Screening of crystals of space group R-3 for a target minimum direct gap

I wanted to find out which of 13 crystals of space group R-3 had a minimum direct gap of 4.933 eV, within 0.200 eV. The candidates were calculated one at a time with HSE06@PBE in GPAW. Before these calculations, all structures had been relaxed with PBEsol.

For all candidates, the mean atomic mass was already available, as shown in the table.

```
candidate    mean atomic mass (u)
MgGeO3                       29.0
Li16Ta2As8O                  40.3
ZrAg2WO6                     58.7
SnPbB2O6                     44.4
Ba2LaTaO6                    69.1
LiNbF6                       26.7
AgSbS2                       73.4
Na2WSnO6                     44.5
AgNbO3                       49.8
ZnPdF6                       35.7
NaBiO3                       56.0
TaHO3                        46.0
Na3YCl6                      37.1
```

The choice was guided by earlier results for crystals of space group R-3, in which a higher mean atomic mass was mostly found together with a smaller minimum direct gap.

The search began with Na3YCl6. Its minimum direct gap came out as 7.004 eV.

The value was too high. The next candidate therefore had a higher mean atomic mass: NaBiO3, with 56.0 u, which gave 2.739 eV.

A straight line through the last two results put the target at a mean atomic mass of about 46.3 u. Of the remaining candidates, TaHO3 came closest, with 46.0 u, and it gave 4.711 eV.

From a straight line through the last two results, the target corresponded to a mean atomic mass of about 44.9 u. Among the candidates left, Na2WSnO6 was nearest at 44.5 u. Its result was 4.888 eV.

This crystal was therefore the one sought, found after four runs.